I used PET-OMAD-S in UPET to find which of 10 crystals of space group P4/mmm that contain copper reaches a density of 7.888 g/cm³. The tolerance was 0.300 g/cm³, and each run covered one candidate. For all candidates, the mean atomic mass is known beforehand:

```
candidate  mean atomic mass (u)
CuRu                       82.3
Al3Cu                      36.1
Cu4BN2Cl                   41.1
Al6CuAg                    41.7
Al2CuIr                    77.4
In2CuIr                   121.4
Cu3Ru                      72.9
Al2NiCu                    44.1
Ga2CuIr                    98.8
AlCoCu2                    53.3
```

Earlier results for crystals of space group P4/mmm that contain copper show that those with a higher mean atomic mass mostly have a higher density. I used that to choose among the candidates.

1. CuRu came first. Its density is 10.836 g/cm³.
2. Too high, so I picked AlCoCu2, whose mean atomic mass is lower at 53.3 u. Its result is 7.769 g/cm³.

AlCoCu2 meets the target with 7.769 g/cm³. That took two runs.